The search covers 9 films that contain manganese. For each candidate, the unnamed code calculates the net spin moment per atom with r2SCAN. The target is 0.69 μB, with a tolerance of 0.03 μB. The structures used here come from a prior relaxation with PBEsol. Each candidate has a density of states near the Fermi level from earlier calculations. These values are collected in the following table.

\begin{tabular}{lrrr}
\hline
candidate & crystal structure & film & DOS within 0.2 eV of the Fermi level (states/eV per atom) \\
\hline
MnAlGaCo(110) & – & 8 Å, Ga at the surface & 0.5 \\
MnReGe2(001) & P2\_1 & 9.6 Å & 0.5 \\
Mn4BP3(100) & – & 10 Å, B at the surface & 0.5 \\
MnCo3Ru2(001) & – & 12 Å, Mn at the surface & 1.0 \\
VMnO4(100) & Cmmm & 12.6 Å & 0.2 \\
LaYMn2As2(100) & – & 8 Å, Y at the surface & 0.9 \\
Mn5Fe3Os2B10(100) & – & 7 Å, Os at the surface & 0.5 \\
MnSi(001) & P2\_13 & 8.9 Å & 0.6 \\
MnFeCo2Ni2Pt2(110) & – & 8 Å, Fe at the surface & 0.7 \\
\hline
\end{tabular}

Among films that contain manganese, a higher density of states near the Fermi level mostly goes with a larger net spin moment per atom. The search uses this to choose the next candidate.

1. Candidate one is MnAlGaCo(110). It yields 0.94 μB.
2. The value exceeds the target. A crystal with a lower density of states near the Fermi level is chosen next: VMnO4(100), at 0.2 states/eV per atom. It gives 0.67 μB.

This crystal meets the tolerance. The search among candidates is complete.